Problem: find one of 14 crystals of space group Imm2 that contain sulfur with a band gap of 1.068 eV, allowing 0.090 eV. Calculations use r2SCAN in VASP, one candidate at a time. Known values of the mean atomic mass for the candidates are as follows.

```
candidate   mean atomic mass (u)
TaReTe2S2                 114.41
Na3LiZn2S4                 33.49
Hg5SeS4                   121.02
Cu2GeS3                    49.32
MgZn2Se2S                  57.51
Zn4CdSe4S                  72.19
Zn2CdS3                    56.56
CdHg2TeSeS                125.37
Ga2SeS2                    56.51
Hg5Te2Se2S                144.82
Ba3In2S3O3                 71.44
Zn2HgSe2S                  86.89
Zn3TeSeS                   72.46
Zr2SeS                     73.37
```

The choice is guided by a trend seen in earlier results for crystals of space group Imm2 that contain sulfur: a higher mean atomic mass mostly comes with a smaller band gap.

The first candidate is MgZn2Se2S. Its band gap comes out as 2.363 eV. The result exceeds the target. We therefore choose TaReTe2S2, whose mean atomic mass is higher (114.41 u), and obtain 0.000 eV. From the last two results, a linear estimate gives a mean atomic mass of roughly 88.69 u. Among the candidates left, Zn2HgSe2S is nearest with 86.89 u. The result is 0.848 eV. A linear estimate based on the last two runs points to a mean atomic mass of about 79.75 u. Zr2SeS, at 73.37 u, is the nearest remaining choice and gives 0.000 eV. The result for Zr2SeS moved away from the target, against the rule of thumb. The mean atomic mass is therefore not the only factor. The search continues. As the result is too low, the search moves to a lower mean atomic mass, choosing Ba3In2S3O3 (71.44 u). This gives 1.027 eV. The condition is satisfied, and the search is complete after five runs.